The question is which of 10 crystals that contain manganese reaches a formation energy of −1.1043 eV/atom, give or take 0.0600 eV/atom. Each candidate gets its own PBEsol calculation in SIESTA 5.4.2.

For each candidate, the mean nearest-neighbour distance is already known from earlier calculations, as shown in the table.

```
candidate          mean nearest-neighbour distance (Å)
MnGa4 (Im-3m)                                     2.40
ScMn3S4 (R-3m)                                    2.53
MnCrN2F2 (Cmm2)                                   1.86
MnFe2BiO6 (R3)                                    1.97
MnCoO2 (I4_1/amd)                                 2.08
MnCdSe2 (R3m)                                     2.55
Mn2CuAsSe4 (Cm)                                   2.44
MnRhBiAs (P3m1)                                   2.58
MnZnO2 (I4_1/amd)                                 2.13
Ta2MnFeO8 (Cm)                                    1.89
```

In crystals that contain manganese, the trend from earlier results is that the formation energy is mostly higher where the mean nearest-neighbour distance is larger. We'll let that guide the choice.

Starting with ScMn3S4, the result is −1.0421 eV/atom. Too high. Next is Mn2CuAsSe4, whose mean nearest-neighbour distance is smaller at 2.44 Å, and it gives −0.1136 eV/atom. So Mn2CuAsSe4 took us further from the target, even though mean nearest-neighbour distance said otherwise. Mean nearest-neighbour distance is only a rough guide, and the search continues. Since the result is above the target, we pick MnCoO2 with its smaller mean nearest-neighbour distance of 2.08 Å. That gives −1.1061 eV/atom. So the search stops here: this crystal is the one, found after three runs.